What pressure brings Sr2ZrPbO6 (P4/mmm) to the wanted volume per atom

The task is to find the pressure at which Sr2ZrPbO6 (P4/mmm) has a volume per atom of 14.50 Å³, to within 0.02 Å³. The volume per atom is calculated with MACE-MPA-0+D3(BJ) in MACE. The available settings are 0, 1.5, 3 and 4.5 GPa, and no other values can be run.

The search begins with a run at 0 GPa, which gives 14.95 Å³.

The value so far is too high. Since pressure lowers the volume per atom, the next setting to try is 1.5 GPa, which gives 14.79 Å³.

A straight line through the last two runs reaches the target at about 4.2 GPa. The nearest available setting is 4.5 GPa, which gives 14.49 Å³.

No more runs are needed, since this result is within the tolerance of the target.